The search covers 12 crystals of three elements and seeks a band gap of 3.4 eV, within 0.2 eV. Each step is one PBE0 calculation in VASP 6.6.1. Before these calculations, each structure was relaxed with r2SCAN. Each candidate's mean atomic mass, known in advance, is given below.

```
candidate,structure,mean atomic mass (u)
SrBi2O6,P-31m,66.8
MgZnO2,R3m,30.4
AlIn3Sb4,P-43m,107.3
MgCdO2,Pm,42.2
Li7SbO6,R3,19.0
TiSiO4,P321,23.3
Rb2KBi,F-43m,104.8
InAlN2,R3m,42.5
CdHg3S4,R3m,105.3
MgHgSe2,R3m,95.7
Al4InSb5,R3m,83.2
ZrSnO4,I4_1/a,45.7
```

In earlier results for crystals of three elements, mean atomic masses and band gaps mostly move in opposite directions. A higher mean atomic mass thus suggests a smaller band gap.

AlIn3Sb4 is calculated first and gives 1.5 eV.

To raise the result, the next crystal has a lower mean atomic mass: SrBi2O6, 66.8 u, giving 3.5 eV.

That is the crystal we were looking for, found after two runs.